**Matching a target density in Mg (hcp) by varying the share of Mg replaced by Li**

For Mg (hcp), a density of 0.58 g/cm³ is wanted, within 0.06 g/cm³. The share of Mg replaced by Li that gives it is found from PBE calculations in SIESTA. Runs are possible only at 0, 12.5, 62.5, 87.5 and 100 %.

The starting point is 62.5 %. There, 1.11 g/cm³ is found.

This is too high. From one run, the direction is not known. So a second run is made at 0 %. It gives 1.77 g/cm³.

The wrong way was taken. The search turns back, to 100 %. There, 0.58 g/cm³ is found.

This is within the tolerance, and the search ends.